### Dependence of the mean nearest-neighbour distance of Zn2GaPN4 (I-4) on thickness of a film with (100) faces

A target mean nearest-neighbour distance of 1.747 Å, with a tolerance of 0.001 Å, is set for Zn2GaPN4 (I-4). The required thickness of a film with (100) faces is located by calculations with r2SCAN in the unnamed plane-wave code. Runs are restricted to 4.5, 6.7, 8.9 and 11.1 Å.

At 6.7 Å, a value of 1.756 Å is obtained in the first run. This is too high, and one run does not show which way to go, so a second run is made at 4.5 Å. It gives 1.747 Å. The tolerance is met, and the search is concluded after two runs.